### Search over biaxial strain in the (001) plane for a target strain normal to the plane in BaSe (rock salt)

At which biaxial strain in the (001) plane does the strain normal to the plane of BaSe (rock salt) reach −0.16 %, within 0.03 %? Calculations with PBEsol in GPAW 26.7.0 answer this. Sampling is restricted to -1, -0.5, +0.5 and +1 %, with nothing in between.

With +1 % as the starting point, the value is −0.28 %.
The value so far is too low. Since a crystal that is stretched in a plane usually gets thinner across it, the next run moves to +0.5 %, which gives −0.14 %.
This falls within the tolerance, so the search for −0.16 % ends with two runs.